The aim was to find the pressure at which the mean nearest-neighbour distance of CaY2CrO6 (R-3) reached 1.9927 Å, within 0.0030 Å. Each run was a PET-OMat-S calculation in UPET. No runs were possible at settings other than 0, 4, 8 and 12 GPa.

The starting point was 0 GPa, where the value came out as 2.0465 Å. The value so far was too high. Since pressure usually brings the atoms closer together, the next run used 4 GPa, which gave 2.0264 Å. A straight line through the last two runs reached the target at about 10.7 GPa. The nearest available setting was 12 GPa, which gave 1.9936 Å. That value was close enough to 1.9927 Å, and the search stopped there, having taken three runs.